**Finding the shear strain between [001] and [110] that gives InP (zinc blende) a chosen minimum direct gap**

Calculations with HSE06 in the unnamed plane-wave code seek the shear strain between [001] and [110] at which the minimum direct gap of InP (zinc blende) equals 1.30 eV, within 0.01 eV. The possible settings are 0, +1.8, +3.6 and +5.4 %. Values between them were not calculated.

At +5.4 %, the first result is 1.15 eV. A result that is too low at an extreme setting leaves settings on one side only. The search therefore continued with +1.8 %. This run gave 1.30 eV. The result lies within the tolerance. No further runs were needed.